Goal: find, among 11 crystals of four elements, a crystal whose band gap is 1.72 eV within 0.10 eV. Calculations use r2SCAN0 in VASP, one candidate at a time. Relaxation of the structures was done separately, with r2SCAN, ahead of these runs. For guidance, the table gives the known mean atomic mass of every candidate.

| candidate | structure | mean atomic mass (u) |
|---|---|---|
| Cd2Pb3Te2Se3 | C2/m | 134 |
| Cd2Ge2AsP3 | C2 | 67 |
| Al3In5Sb5P3 | Pm | 85 |
| La2AlFeO6 | C2/m | 46 |
| Li2YSbSe4 | P2/m | 68 |
| NaAgGeS3 | P2_1 | 50 |
| ZrTiPb2O6 | Fm-3m | 65 |
| Cd2SiSnAs4 | I-4 | 84 |
| Zn7Hg2Te6S3 | Cm | 96 |
| Hf2GeSnO8 | Immm | 56 |
| Al5Sb2As2P | R3m | 56 |

Within crystals of four elements, earlier results mostly pair a higher mean atomic mass with a smaller band gap. The selection follows this.

The search starts with La2AlFeO6, whose band gap comes out at 5.02 eV. With the value too high, Zn7Hg2Te6S3 comes next for its higher mean atomic mass of 96 u, and it gives 1.78 eV. Found it. This crystal meets the tolerance after two runs.